## Finding a crystal with a chosen maximum zone-centre phonon frequency without LO shift among crystals of space group P3m1 that contain nitrogen

We look for a maximum zone-centre phonon frequency without LO shift of 685.1 cm⁻¹, within 20.0 cm⁻¹, among 12 crystals of space group P3m1 that contain nitrogen. The candidates are calculated one after the other with PET-OMat-S, run in UPET. Before we begin, it helps to see what is known. Earlier calculations give the following mean nearest-neighbour distances for the candidates.

| candidate | mean nearest-neighbour distance (Å) |
|---|---|
| VW2CN2 | 2.149 |
| Cr2WMoN4 | 2.084 |
| InBPN | 1.826 |
| WSiN2 | 1.823 |
| HfTaVN3 | 2.166 |
| TiNbCrN3 | 2.101 |
| AlGa4BN6 | 1.849 |
| CoSnN2 | 2.014 |
| TiV2MoN4 | 2.093 |
| InSbAsN | 2.369 |
| Al4PN3 | 1.959 |
| AlGa2AsN2 | 2.024 |

In earlier results for crystals of space group P3m1 that contain nitrogen, crystals with a larger mean nearest-neighbour distance mostly show a lower maximum zone-centre phonon frequency without LO shift. The choice of candidate follows this trend.

1. The first candidate is Cr2WMoN4, which gives 620.9 cm⁻¹.
2. Too low. To bring the value up, we move to a smaller mean nearest-neighbour distance. The next candidate is AlGa2AsN2 with 2.024 Å, and it gives 686.1 cm⁻¹.

This crystal meets the target of 685.1 cm⁻¹. The search took two runs.